Selecting from crystals of three elements by band gap

The question here is which of the 13 crystals of three elements comes to a band gap of 1.04 eV, to within 0.20 eV. Calculations are done one candidate at a time, with G0W0@LDA in ABINIT. Before these calculations, all geometries had been optimised using LDA. The candidates and their previously known mean atomic mass are listed here.

```
candidate	structure	mean atomic mass (u)
CuSbI4	P2/m	115.48
Al2InSb3	P3m1	89.01
K3ICl2	P-6m2	52.52
BaZrO3	cubic perovskite	55.31
Al2InP3	P3m1	43.62
In3AsP2	P3m1	80.22
Zn2TeSe	P3m1	84.33
LiICl2	R-3m	51.19
BaTiO3	Amm2	46.64
ScAlN2	P4/mmm	24.99
Al2InAs3	P3m1	65.59
GaAlSb2	P3m1	85.06
BaTiO3	P4mm	46.64
```

Earlier work on crystals of three elements suggests that their mean atomic masses and band gaps mostly move in opposite directions, a higher mean atomic mass going with a smaller band gap. That guided the selection here.

The first candidate is Zn2TeSe, with a band gap of 1.30 eV. With the result too high, the next choice is Al2InSb3, which has a higher mean atomic mass (89.01 u). The calculation gives 1.11 eV. As this is close enough to the target of 1.04 eV, no further crystals were examined.